### How the pressure can bring Lu2Si2O7 (C2/m) to a wanted change in volume per atom

This part of the report searches for the pressure that gives Lu2Si2O7 (C2/m) a change in volume per atom of −4.87 %, within 0.30 %, based on calculations with PET-OMat-S in UPET. Only the settings 4, 8, 12 and 16 GPa were available for the runs.

I started with a run at 4 GPa, which gives −2.58 %. Run one used an end setting and came out too high. That leaves settings on one side only. Next is 12 GPa, which gives −7.28 %. A linear estimate from the last two runs puts the target near 7.9 GPa, so I chose the nearest available setting, 8 GPa, where the result is −4.98 %. As this falls within the allowed deviation from −4.87 %, the search stopped here, having taken three runs in total.

All the runs discussed so far are summarised below in the sequence in which they were performed.

| pressure (GPa) | change in volume (%) |
|---|---|
| 4 | −2.58 |
| 12 | −7.28 |
| 8 | −4.98 |